### Searching among crystals of space group Cmmm that contain nitrogen for a target density of states near the Fermi level

We have 9 crystals of space group Cmmm that contain nitrogen and want one with a density of states near the Fermi level of 0.437 states/eV per atom, give or take 0.010 states/eV per atom. The density of states near the Fermi level is calculated with PBEsol, using CP2K 2026.2, for one crystal at a time. For each candidate, the mean nearest-neighbour distance is known from previous calculations. We list these values first.

| candidate | mean nearest-neighbour distance (Å) |
|---|---|
| Ta4CN3 | 2.167 |
| Hf2NbN | 2.181 |
| Nb4CN3 | 2.176 |
| V4CN3 | 2.023 |
| Hf2TaN | 2.181 |
| NbNF | 2.046 |
| Hf2TiN | 2.157 |
| Zr3HfN4 | 2.249 |
| ZrHf2N | 2.216 |

For crystals of space group Cmmm that contain nitrogen, earlier results give a useful rule: the mean nearest-neighbour distance and the density of states near the Fermi level mostly move in opposite directions, so a larger mean nearest-neighbour distance points to a lower density of states near the Fermi level. We let this guide the search.

1. Our first calculation is for V4CN3, with a result of 0.712 states/eV per atom.
2. To bring the result down, we pick a crystal with a larger mean nearest-neighbour distance, namely Hf2NbN at 2.181 Å. The calculation gives 0.480 states/eV per atom.
3. Fitting a straight line through the last two points, we aim for a mean nearest-neighbour distance of about 2.210 Å. That leads us to ZrHf2N (2.216 Å), which gives 0.432 states/eV per atom.

That is within the tolerance, so this crystal is the one we wanted.